**Searching among crystals that contain tantalum for a wanted formation energy**

Which of 15 crystals that contain tantalum has a formation energy of -0.820 eV/atom, within 0.100 eV/atom? We calculate the formation energy one candidate at a time with BLYP in SIESTA 5.4.2.

Here are the candidates with their known mean atomic masses:

| candidate | structure | mean atomic mass (u) |
|---|---|---|
| Ti3TaNbRu5 | Pm | 92.28 |
| NaLiTaNbO6 | C2 | 39.98 |
| TaNb4VN6 | P-6 | 57.30 |
| TaIr3 | Cu3Au type | 189.40 |
| TaNb3O10 | Pm | 44.26 |
| TaPb2BiO6 | P4/mmm | 90.03 |
| LuTaO4 | P2/c | 69.99 |
| Ta3Ga | Pm-3n | 153.14 |
| ScTaPd2Si2 | R3m | 82.49 |
| Ta2O5 | Cmmm | 63.13 |
| Sr2TaBiO6 | P4/mmm | 66.12 |
| ScTaPd2Ge2 | R3m | 97.33 |
| K2TaNbO6 | R3m | 44.80 |
| LaTaO4 | P2/c | 63.98 |
| Ta2O5 | I4/mmm | 63.13 |

Earlier results for crystals that contain tantalum show that those with a higher mean atomic mass mostly have a higher formation energy. We use this to guide the choice.

Candidate one: TaNb3O10. Result: -2.887 eV/atom. That's too low, so next is a crystal with a higher mean atomic mass: ScTaPd2Ge2, at 97.33 u. It gives -0.536 eV/atom. Drawing a straight line through the two latest results gives a mean atomic mass of about 90.92 u. We take TaPb2BiO6, at 90.03 u the closest of those left, and get -1.668 eV/atom. Because the result is too low, Ti3TaNbRu5 is calculated next. Its mean atomic mass of 92.28 u is higher, and it yields -0.597 eV/atom. The search ends here without a match. Going by the results so far and the rule that guided the search, the crystal we want should have a mean atomic mass between 90.03 u and 92.28 u, but none of the untried candidates falls in that range. The closest result came from Ti3TaNbRu5, at -0.597 eV/atom.